This section determines the pressure at which AlGa5As4P2 (R3) has a volume per atom of 20.79 Å³, within 0.07 Å³, using PBEsol in VASP 6.6.1. Only the following settings are available for the runs: 0, 2, 4 and 6 GPa.

Starting at 0 GPa, the calculation yields 21.81 Å³. It is known that pressure lowers the volume per atom. As the current value is too high, the next setting is 2 GPa, and it gives 21.27 Å³.

From a linear estimate through the last two runs, the target lies at about 3.8 GPa. The closest setting, 4 GPa, gives 20.79 Å³. The target of 20.79 Å³ is met within the tolerance, and no further runs are needed.